For Al6CoCu4Ir (P2/m), a lattice parameter b of 4.6698 Å is targeted, with a tolerance of 0.0060 Å. The pressure is varied, and each setting is calculated with CHGNet 0.3.0 in the chgnet package. Each calculation must use one of the settings 0, 4, 8 and 12 GPa. Settings outside this list are not available.

Starting at 0 GPa, the calculation returns 4.7510 Å.
It is known that pressure usually shortens the lattice parameters. With the current value too high, this fixes the side on which the next setting lies. The run at 8 GPa gave 4.6670 Å.
With this result, the target of 4.6698 Å is met within the tolerance. The search is complete.